So here's the problem: of 9 crystals that contain silicon, which one has a minimum direct gap of 3.427 eV, to within 0.200 eV? We'll compute the minimum direct gap one candidate at a time, with PBE in CP2K. We took the structures as relaxed with r2SCAN and then ran the calculations on them. What we already know for every candidate is the mean atomic mass, listed here.

| candidate | structure | mean atomic mass (u) |
|---|---|---|
| SiGeSnTe6 | Cc | 109.45 |
| Al2SiO5 | P-1 | 20.26 |
| KSi2BO6 | P2_12_12_1 | 20.21 |
| Si2CO6 | C222 | 18.24 |
| ZrHfSi2Se8 | C222 | 79.80 |
| SiGeO4 | Pmma | 27.45 |
| TiSiO4 | Pmma | 23.32 |
| OsSi | P2_13 | 109.16 |
| Si2SnO6 | C2/c | 30.10 |

We can lean on what is known for crystals that contain silicon. There, those with a higher mean atomic mass have mostly shown a smaller minimum direct gap, and this guides the choice.

1. First we calculate SiGeO4. The result is 4.099 eV.
2. The result is above the target, so we pick a crystal with a higher mean atomic mass, namely Si2SnO6 at 30.10 u, and get 3.293 eV.

This result falls within the tolerance, which makes this crystal the one being looked for.